**Which of the crystals that contain nitrogen has the wanted effective hole mass**

Among 9 crystals that contain nitrogen, I searched for an effective hole mass of 0.58 mₑ within 0.04 mₑ, running r2SCAN in the unnamed plane-wave code for one candidate at a time.

Earlier calculations give the following band gaps for the candidates:

```
candidate   structure  band gap (eV)
Sc3AlIn2N6       P31m           2.04
YSc2InN4        I-4m2           1.17
TiZnN2           P3m1           1.35
La2Si3N4O3    P-42_1m           3.29
Ta2ZnCd3N6       C2/m           1.43
B2PN             P3m1           0.64
AlGa5N6            R3           2.75
AlIn2N3          C2/m           1.18
Al3Si5N9O        Pbcm           1.88
```

The choice is guided by earlier results for crystals that contain nitrogen, where a larger band gap mostly came with a larger effective hole mass.

First candidate: Al3Si5N9O, with an effective hole mass of 1.31 mₑ. Since the value is too high, a smaller band gap is needed. B2PN, with 0.64 eV, gives 0.31 mₑ. Linear estimate from the last two points: band gap about 0.97 eV. Nearest candidate left: YSc2InN4 at 1.17 eV. Result: 0.43 mₑ. Below target, so the next candidate has a larger band gap: Ta2ZnCd3N6 at 1.43 eV. It gives 0.57 mₑ. This crystal meets the target within the tolerance. Total: four runs.